We are looking for a volume per atom of 27.5 Å³, within 0.7 Å³, among 10 crystals that contain magnesium. The volume per atom is calculated for one crystal at a time, with PBE+D4 in CP2K 2026.2.

The table below gives the mean atomic mass of each candidate, which is known beforehand.

| candidate | structure | mean atomic mass (u) |
|---|---|---|
| MgTe | rock salt | 76.0 |
| MgAg | CsCl type | 66.1 |
| Mg5ZnO6 | Cmmm | 23.6 |
| MgSiN2 | I-42d | 20.1 |
| LiMg | CsCl type | 15.6 |
| MgH2 | rutile | 8.8 |
| Li2MgAg3 | P-3m1 | 60.3 |
| BaMgSe2 | R-3m | 79.9 |
| MgTe | NiAs type | 76.0 |
| MgCl2 | CdI2 type | 31.7 |

Among crystals that contain magnesium, a higher mean atomic mass has mostly gone with a larger volume per atom in earlier results, which tells us where to look.

The first candidate is MgH2. Its volume per atom comes out as 10.0 Å³. Being below the target, the result points to a higher mean atomic mass. For BaMgSe2 (mean atomic mass 79.9 u), the calculation gave 27.4 Å³. That matches the target of 27.5 Å³, so the search ends with this crystal.